Which biaxial strain in the (100) plane brings the in-plane stress of Ge2N2O (Cmc2_1) to -4.178 GPa, within 0.400 GPa? Calculations with PBE, done in GPAW, settle this. Runs are possible only at -2.4, -1.2, +1.2 and +2.4 %.

Start at +1.2 %. The run gives 2.257 GPa. The value is too high. We know that more stretching needs more tensile stress. So we move to -1.2 %. The result is -2.173 GPa. A linear estimate from the last two runs gives about -2.3 %. The run is made at -2.4 %, the nearest setting. Result: -4.240 GPa. This matches -4.178 GPa within the tolerance. The search stops after three runs.